The band gap of crystals that contain thallium and the search for a target value

Among 10 crystals that contain thallium, which one has a band gap of 1.75 eV to within 0.20 eV? We calculate the band gap with HSE06@PBE in GPAW 26.7.0, taking one candidate at a time. These calculations start from structures relaxed with PBEsol, not with the method used for the properties themselves. Before the search begins, the mean atomic mass is known for all candidates. The values are listed below.

```
candidate       structure  mean atomic mass (u)
TlBiCl4              Cmmm                  92.5
LiTl2BiCl6         P4/mmm                  83.7
GaTlTeSe             Fmmm                 120.2
AlGaTlP3             Imm2                  65.7
LiInTl2Cl6         P4/mmm                  74.3
AlTlF4             I4/mcm                  51.2
AlTlF4               C2/c                  51.2
Y2Tl2S3O               Pm                  87.3
Mg2AlTlCl8           Cmmm                  47.0
RbGa4Tl3Te4Se4       C222                 112.7
```

For crystals that contain thallium, earlier results indicate that the band gap is mostly smaller where the mean atomic mass is higher. The choice of candidates follows this trend. We begin with GaTlTeSe, whose band gap comes out at 0.67 eV. Too low. Following the rule of thumb, we move to a lower mean atomic mass and calculate RbGa4Tl3Te4Se4 (112.7 u), which gives 1.25 eV. We are below the target, so a crystal with a lower mean atomic mass comes next. For Y2Tl2S3O, with 87.3 u, the value is 1.90 eV. Since the result falls within the tolerance, the search ends with this crystal.